At which share of P replaced by As the band gap of Cs2SiP2 (Ibam) comes to 1.07 eV, within 0.01 eV, is settled here by calculations with PBEsol in GPAW 26.7.0. Only the settings 0, 25, 50, 75 and 100 % were available for the runs.

Starting at 0 %, the calculation gives 1.22 eV.
A value that is too high at an end of the range leaves just one direction to go. So the search moves to 50 %. This run gives 1.11 eV.
The last two runs, joined by a straight line, place the target at about 68 %. At 75 %, the nearest setting to that, the result is 1.07 eV.
Here the tolerance is met, and the search stops after three runs in total.